This part searches for a value of the thickness of a film with (111) faces that brings the band gap of Na2Te (antifluorite) to 2.19 eV. Results within 0.01 eV count as a match. The method is LDA, and the program is VASP. The calculations can only be done at 4.1, 8.2, 12.3 and 16.4 Å.

At 12.3 Å, the first run gives 2.13 eV. The result is below the target. With only one run, the direction is not yet known. A second run at 16.4 Å gives 2.12 eV. The last step was in the wrong direction. The search turns around. The run at 8.2 Å gives 2.19 eV. The target of 2.19 eV is met within the tolerance. The search took three runs.

All runs are collected in the following table. They appear in the order in which they were done.

```
thickness (Å)  band gap (eV)
12.3                    2.13
16.4                    2.12
8.2                     2.19
```